Matching a set transverse speed of sound within a group of crystals that contain magnesium

There are 15 crystals that contain magnesium to choose from. We look for one with a transverse speed of sound of 3.18 km/s, within 0.07 km/s. The transverse speed of sound is calculated with CHGNet 0.3.0 in the chgnet package, one candidate at a time.

Previous calculations provide the volume per atom for all candidates. They are listed in the following table.

```
candidate       structure  volume per atom (Å³)
MgCd2CuO4             R3m                14.532
Mg3CdO4             Pm-3m                10.972
Mg2NbO3             P-3m1                10.146
MgMnSO                 Cm                14.321
Mg3CdO4                Pm                13.457
Mg2Ge        antifluorite                22.088
NaLiMg2V2O8          Amm2                11.933
MgCdW2O8               P2                12.415
MgTi2NiO6              R3                10.443
Mg5CoO6              P3m1                12.305
MgZn2O3              P3m1                12.370
Mg2Pd        antifluorite                21.309
NaMgVO4              Cmcm                12.448
MgBe2N2             P-3m1                 7.736
MgZnTe2O8              P2                11.521
```

The choice is guided by earlier results for crystals that contain magnesium. In those, the volume per atom and the transverse speed of sound mostly move in opposite directions. A larger volume per atom therefore points to a lower transverse speed of sound. MgBe2N2 is calculated first. Its transverse speed of sound is 5.64 km/s. Too high. We move to a larger volume per atom and choose MgCd2CuO4 (14.532 Å³). The result is 1.87 km/s. The last two results give a linear estimate. The target should lie at a volume per atom of about 12.171 Å³. Among those left, Mg5CoO6 is closest at 12.305 Å³. It yields 3.20 km/s. The value agrees with 3.18 km/s within the tolerance. So this crystal is the one we wanted.